# A search over the strain along [001] under uniaxial stress for a given volume per atom of VAlFe2 (Heusler)

Using PBEsol in the unnamed code, we searched for the strain along [001] under uniaxial stress at which the volume per atom of VAlFe2 (Heusler) equalled 11.123 Å³ within 0.010 Å³. Calculations were limited to the settings -4.5, -3, -1.5 and 0 %.

We began at -3 % and obtained 11.032 Å³.

Given a value that was too low, and given that stretching a crystal usually gives it more volume, the search moved to -1.5 %. The calculation returned 11.120 Å³. With the result inside the tolerance around the target of 11.123 Å³, the search finished after two runs.